To determine the biaxial strain in the (111) plane at which SiC (zinc blende) attains an in-plane stress of 8.349 GPa, within 1.000 GPa, a series of PBE calculations was carried out in VASP 6.6.1. Calculations are available only at -2, -1, +1 and +2 %, so the search is confined to these settings.

The value obtained at -1 %, the starting point, is -6.001 GPa. Because more stretching needs more tensile stress, a result that is too low points to the side of the range where +1 % lies, and the run at that setting gave 5.504 GPa. A further step in the same direction, to +2 %, yields 10.534 GPa. Although the target of 8.349 GPa lies between the values obtained at the neighbouring settings +1 % and +2 %, neither value is within the tolerance, so the search found no setting. The nearest result, 10.534 GPa, belongs to +2 %, and interpolating along a straight line gives about +1.6 % as the point where the target would be reached.